Question: which of 14 crystals of space group Pm has a minimum direct gap of 0.9 eV, within 0.1 eV? The minimum direct gap is calculated with PBE in VASP 6.6.1, one candidate at a time. We start from known values. Earlier calculations give the following mean nearest-neighbour distance for the candidates:

```
candidate   mean nearest-neighbour distance (Å)
Mg3Zn2CdO6                               2.0017
YGa2BN4                                  1.8159
Ga2In4AsP5                               2.4821
Mg3Cd5Te8                                2.8357
B4Sb2AsP                                 2.0689
ZrSi2GeO8                                1.8550
LaLu2YO6                                 2.2528
Cd4Te2SeS                                2.6764
ZnBeCd2Se4                               2.4186
KLiTe2H2                                 2.0292
Na2H2SO                                  1.5466
HfGe2N4                                  1.8905
RbLaAl2As2                               2.8046
Y2AlGaN4                                 2.0160
```

Earlier data on crystals of space group Pm help here. Those with a larger mean nearest-neighbour distance tend to have a smaller minimum direct gap. So the mean nearest-neighbour distance points to the next candidate.

Start with RbLaAl2As2. Result: 0.3 eV. The last result is too low. So a crystal with a smaller mean nearest-neighbour distance is next: Ga2In4AsP5, with 2.4821 Å. It gives 0.3 eV. Since the result is too low, the next candidate has a smaller mean nearest-neighbour distance. This is LaLu2YO6, with 2.2528 Å. Its result: 3.5 eV. Draw a straight line through the last two results. The target falls at a mean nearest-neighbour distance of roughly 2.4391 Å. Next: ZnBeCd2Se4, with 2.4186 Å. It gives 0.9 eV. That is close enough to 0.9 eV. This crystal is the answer.